# Setting the band gap of AlGaO3 (R32) through the strain along [0001] under uniaxial stress

This workflow searches for the strain along [0001] under uniaxial stress that brings the band gap of AlGaO3 (R32) to 3.668 eV (tolerance 0.010 eV). Each run is a PBE calculation in ABINIT 10.8.3. The workflow supports runs at the following settings only: 0, +1.2, +2.4 and +3.6 %.

We start at 0 %, which gives 3.729 eV.

The first run used a setting at the end of the available range, and its result was too high. Only settings on one side therefore remain, and the next to try is +1.2 %, which gives 3.670 eV.

This meets the target of 3.668 eV within the tolerance, which concludes the search.